Using PBEsol in the unnamed plane-wave code, we calculate the mean nearest-neighbour distance of one candidate after another from 11 crystals that contain vanadium until one comes within 0.020 Å of 2.542 Å.

For each candidate we already know the mean atomic mass, as listed below.

| candidate | structure | mean atomic mass (u) |
|---|---|---|
| TaVGe | I4/mmm | 102 |
| HfTaVC2 | R3m | 87 |
| ZrVCN | P3m1 | 42 |
| VW2 | I4/mmm | 140 |
| VWC2 | Pmm2 | 65 |
| VWSn2S8 | C2/m | 61 |
| Ta2Nb2VN5 | P-6m2 | 67 |
| ZrV2CN2 | Imm2 | 39 |
| VAlNi2 | Heusler | 49 |
| VP2O7 | P2_1/c | 22 |
| NbVC | P3m1 | 52 |

Earlier results for crystals that contain vanadium show that those with a higher mean atomic mass mostly have a larger mean nearest-neighbour distance. This guides the choice of the next candidate.

The search begins with VP2O7, for which the calculation gives 1.563 Å. The result is below the target. We therefore move to a higher mean atomic mass and take VW2 (140 u), which gives 2.661 Å. The result is above the target. We therefore move to a lower mean atomic mass and take TaVGe (102 u), which gives 2.540 Å. That matches the target, 2.542 Å, and the search ends here.